Minimum direct gap screening across crystals of two elements

The task is to find which of 12 crystals of two elements has a minimum direct gap of 2.038 eV, within 0.200 eV. Single-candidate runs with r2SCAN in the unnamed code are used. All structures had been relaxed with PBEsol before these calculations.

The mean atomic mass of each candidate is already known:

```json
[
  {"candidate": "Si2Ge (Imma)", "mean atomic mass (u)": 42.9},
  {"candidate": "CoSb3 (Im-3)", "mean atomic mass (u)": 106.1},
  {"candidate": "SiC (zinc blende)", "mean atomic mass (u)": 20.0},
  {"candidate": "Sc2O3 (Ia-3)", "mean atomic mass (u)": 27.6},
  {"candidate": "SiGe (R3m)", "mean atomic mass (u)": 50.4},
  {"candidate": "ZrSe2 (P4_2/nmc)", "mean atomic mass (u)": 83.1},
  {"candidate": "ZnS (P6_3mc)", "mean atomic mass (u)": 48.7},
  {"candidate": "TiO2 (rutile)", "mean atomic mass (u)": 26.6},
  {"candidate": "InS (Pnnm)", "mean atomic mass (u)": 73.4},
  {"candidate": "ZrSe2 (P2_1/c)", "mean atomic mass (u)": 83.1},
  {"candidate": "Y2O3 (Ia-3)", "mean atomic mass (u)": 45.2},
  {"candidate": "Si3Sn2 (Cm)", "mean atomic mass (u)": 64.3}
]
```

Earlier results for crystals of two elements show that those with a higher mean atomic mass mostly have a smaller minimum direct gap. This guides the choice of candidates.

1. Run 1: Y2O3, minimum direct gap 4.784 eV.
2. The value is above the target. The next candidate, ZrSe2 (P4_2/nmc), has a higher mean atomic mass (83.1 u) and gives 0.835 eV.
3. Linear estimate from the last two points: target at a mean atomic mass of about 71.6 u. Closest remaining candidate: InS, at 73.4 u. Result: 1.974 eV.

This is within the tolerance of the target, so this crystal is the one sought.